The target is a density of 4.501 g/cm³ for Nb2MoO8 (Cmm2), within 0.009 g/cm³, and the setting to find is the pressure. The runs used PBEsol in SIESTA. We can only run the calculations at 0, 2.5, 5 and 7.5 GPa.

The first run, at 0 GPa, gives 4.440 g/cm³.

The value so far is too low. Since pressure raises the density, the next run was 5 GPa, which gave 4.563 g/cm³.

Drawing a straight line through the last two results puts the target near 2.5 GPa. I ran the nearest setting, 2.5 GPa, and got 4.503 g/cm³.

That is close enough to 4.501 g/cm³, so no further runs are needed.